# Finding the biaxial strain in the (010) plane at which WMo3S8 (Imm2) reaches a set band gap

I want the biaxial strain in the (010) plane that brings the band gap of WMo3S8 (Imm2) to 0.887 eV, within 0.002 eV, and I find it through r2SCAN calculations in Quantum ESPRESSO 7.5. The crystal structures used here had been relaxed beforehand with PBE+D3(BJ). Calculations can be run at 0, +0.5, +1 and +1.5 %, but not at values in between or beyond these.

I start at +1 %, which gives 0.881 eV. Too low so far. I need a second point to see the direction, and the run at 0 % gives 0.905 eV. The target is between what 0 % and +1 % gave, so I go to +0.5 % in between and get 0.892 eV. This search found no setting within the tolerance. The target, 0.887 eV, lies between the results of the neighbours +0.5 % and +1 %. I keep +0.5 % as the closest, with 0.892 eV, and a linear estimate between the two gives about +0.73 %.